Control of the mean nearest-neighbour distance of TaNbPdS6 (single layer) by the biaxial strain in its plane

To find where the mean nearest-neighbour distance of TaNbPdS6 (single layer) equals 2.414 Å within 0.001 Å, we vary the biaxial strain in its plane and calculate each setting with PBEsol in VASP 6.6.1. We compute this quantity only at 0, +1, +2 and +4 %.

The first run, at 0 %, gives 2.390 Å. So far the value is too low. The known trend that stretching a crystal usually moves its atoms apart points toward +2 %, and the run there produces 2.401 Å. A linear estimate from the last two runs puts the target near +4.4 %, so we run at +4 %, the closest available setting, and obtain 2.414 Å. This run satisfies the tolerance and completes the search.